We are looking for a crystal with a band gap of 0.360 eV, within 0.030 eV, among 11 crystals of space group Cm that contain tellurium. The band gap of each candidate is calculated with AM05 in VASP, one by one. The structures themselves were not relaxed in these calculations. That step had been done earlier with r2SCAN. The table below gives the mean atomic mass, which is known for all candidates:

```
candidate,mean atomic mass (u)
Cu4SiGeTe6,93
Ge4SnTe5,105
Zn4Te3S,85
Pb4TeSO10,72
Cd3Te2S,104
Al3Ga2InTe6,92
Al2GaCd3Bi3Te3,123
AlGa2In3Te6,106
AlGa2Cd3Bi3Te3,126
Cd4Te3S,108
Ga4TeSeS2,69
```

Among crystals of space group Cm that contain tellurium, a higher mean atomic mass has mostly gone together with a smaller band gap in earlier results. That helps decide which candidate to try.

Al2GaCd3Bi3Te3 goes first, and its band gap comes out at 0.000 eV. That is too low, so the next pick has a lower mean atomic mass: Cd4Te3S, at 108 u. It gives 0.371 eV. This crystal fits the target of 0.360 eV, and the search ends here.